### Finding the pressure at which RbLiTa2O6 (R32) reaches a target band gap

Here the pressure is varied until the band gap of RbLiTa2O6 (R32) comes to 2.292 eV, allowing 0.030 eV either way. Each run is a PBEsol calculation in SIESTA 5.4.2. Only the following settings can be run: 0, 5, 10 and 20 GPa.

The first run, at 5 GPa, gives 2.338 eV. Since the result is too high and a single run cannot tell the direction, I checked 20 GPa as well. The result there is 2.471 eV. Drawing a straight line through the last two points puts the target near -0.2 GPa. I used 0 GPa, the closest available setting, and got 2.212 eV. The neighbouring settings 0 GPa and 5 GPa give results on either side of 2.292 eV, but both miss the tolerance, and there is nothing in between to try. The better of the two is 5 GPa, with 2.338 eV. Linear interpolation between them suggests the target would be reached at about 3.2 GPa.